## Al2InAs3 (Imm2): finding the strain along [001] under uniaxial stress that gives the wanted minimum direct gap

This page records a search for the strain along [001] under uniaxial stress that brings the minimum direct gap of Al2InAs3 (Imm2) to 1.52 eV (tolerance 0.01 eV), using r2SCAN in VASP. I have -1, 0, +1 and +2 % to choose from when setting up runs, and nothing in between.

At -1 % the result is 1.67 eV.
The next run uses +1 % and gives 1.58 eV. I chose it because the first run, made at the extreme setting, gave a result that was too high, so only settings on one side were left.
The linear estimate from the last two points is about +2.3 %. I ran the closest available setting, +2 %, and got 1.52 eV.
Done: +2 % gives 1.52 eV, which is within tolerance, after three runs in total.